# Search among crystals that contain indium for a crystal with a prescribed effective hole mass

The search concerned 10 crystals that contain indium. An effective hole mass of 0.34 mₑ, with a tolerance of 0.01 mₑ, was to be found, and the candidates were calculated one at a time at the r2SCAN+D3(BJ) level with VASP. The candidates are listed below together with their band gap, taken from earlier calculations.

```
candidate	band gap (eV)
Al5In3Se8 (Cm)	1.5
GaIn3Te2SeS (Cm)	0.8
In8TeSe6S (Cm)	0.8
InBi3Se6 (R-3m)	0.8
In2SeS (Pnma)	1.1
Ga3In3Se4S2 (Cm)	1.2
In2TeSe (P6_3mc)	0.6
In4TeSe2S (Cm)	0.8
Ga2In2SeS3 (Cm)	1.4
Al4Ga2In2Te3Se5 (Pm)	1.2
```

For crystals that contain indium, it was found earlier that the effective hole mass is mostly larger where the band gap is larger. This trend is used in selecting candidates.

The search was started with In2TeSe. Its effective hole mass was found to be 0.18 mₑ. The value falls short of the target. Accordingly, In2SeS, whose band gap is larger at 1.1 eV, was calculated next and yielded 0.30 mₑ. A linear estimate from the last two results placed the target at a band gap of about 1.3 eV. The nearest candidate left was Ga2In2SeS3 (1.4 eV), which gave 0.37 mₑ. A result above the target was obtained, so Ga3In3Se4S2 was selected, having a smaller band gap of 1.2 eV. The calculation gave 0.34 mₑ. The target of 0.34 mₑ is thus met within the tolerance, and the search is concluded after four runs.